Finding the share of N replaced by C that sets the gap between filled and empty levels of YScAl4N6 (Cm)

The gap between filled and empty levels of YScAl4N6 (Cm) should come to 0.42 eV, give or take 0.05 eV. We vary the share of N replaced by C and compute the gap between filled and empty levels with PBE in CP2K. The available settings are 0, 5.56, 8.33 and 16.67 %. No other settings can be run.

At 0 %, the first run gives 2.62 eV. The first run used an end setting and gave a value that was too high. Only settings on one side remain. The next is 5.56 %, which gives 0.55 eV. Right direction, but too short. We continue to 8.33 % and get 0.30 eV. Neighbouring settings 5.56 % and 8.33 % bracket the target of 0.42 eV. Neither result is close enough. The nearer one is 8.33 %, with 0.30 eV. A straight line between them meets the target at about 7.0 %.